Task: find the pressure at which the lattice parameter c of Cu2HgSiSe4 (I-4) reaches 11.36 Å, within 0.01 Å. We answer this with PET-OMat-S calculations in UPET. Pick the setting from this list: 0, 1, 2 and 4 GPa. Other values cannot be run.

First we calculate at 0 GPa. This gives 11.42 Å.

So far the result is too high. We use a known fact here: pressure usually shortens the lattice parameters. This points to 2 GPa, which gives 11.31 Å.

A linear estimate from the last two runs gives about 1.1 GPa. The nearest setting available is 1 GPa. There we get 11.36 Å.

We are close enough to 11.36 Å now, so we stop. In total we made three runs.